The minimum direct gap of LiAlSn2O6 (R3) depends on the biaxial strain in the (0001) plane. We look for the biaxial strain in the (0001) plane that gives 2.9 eV, within 0.1 eV. For this we run r2SCAN calculations in VASP. The crystal structures were relaxed beforehand with PBEsol. Settings in between cannot be run. The allowed settings are -1.2, 0, +1.2 and +2.4 %.

At 0 %, the first run gives 3.3 eV. This value is too high. One run does not show which way to go. So we make a second run at -1.2 %. It gives 3.5 eV. By a straight line through the last two points, the target lies at about +2.4 %. We run at +2.4 %, the nearest setting. This gives 2.9 eV. This result matches 2.9 eV within the tolerance. So the search is complete.

The following table summarizes each run from the steps above. Rows appear in the order of the calculations.

```
strain (%)  minimum direct gap (eV)
0                               3.3
-1.2                            3.5
2.4                             2.9
```